For Li2Sb2Te3O3 (R3), which strain along [0001] under uniaxial stress brings the volume per atom to 21.29 Å³, within 0.02 Å³? We calculate it with PET-OMat-S, using UPET. The settings we can actually compute are -3, -2, -1 and 0 %, and no others.

Starting from 0 %, we obtain 21.55 Å³. So far the result is too high. The physics helps here: stretching a crystal usually gives it more volume. Following that, we run -2 % and obtain 21.29 Å³. This is close enough to 21.29 Å³, within the tolerance. The search ends after two runs.